BaAg2O2 (I4_1/amd): adjusting share of Ag replaced by Cu to reach a required lattice parameter c

We seek the share of Ag replaced by Cu for which the calculated lattice parameter c of BaAg2O2 (I4_1/amd) equals 10.25 Å within 0.04 Å. All runs use r2SCAN in VASP 6.6.1. Runs can be carried out at 0, 25, 50, 75 and 100 %, and at no other setting.

We begin at 50 %, which yields 10.43 Å. The value is above the target. Since a single point gives no direction, a second run follows at 0 %. It gives 10.81 Å. The last two results, joined by a straight line, meet the target at about 74 %. At 75 %, the available setting closest to this, the result is 10.24 Å. The target is reached within the tolerance after three runs, and the search ends here.